**On the pressure required for a given change in volume per atom of BaAl2SnO6 (R32)**

For BaAl2SnO6 (R32), the pressure is sought at which the change in volume per atom comes to -1.1 %, within 0.1 %. Each run is a calculation with PBE in VASP 6.6.1. The set of settings at which calculations were possible is limited to 1.5, 3, 4.5 and 6 GPa.

Calculated at 6 GPa, the value is -3.9 %. A value that is too low at an extreme setting leaves only one direction open. Accordingly, 3 GPa was examined next, and it gave -2.1 %.

On a linear estimate from the last two points, the target should be reached at roughly 1.3 GPa. At 1.5 GPa, the nearest setting available, the calculation gives -1.1 %. The target is thus reached within the tolerance, and the search ends here.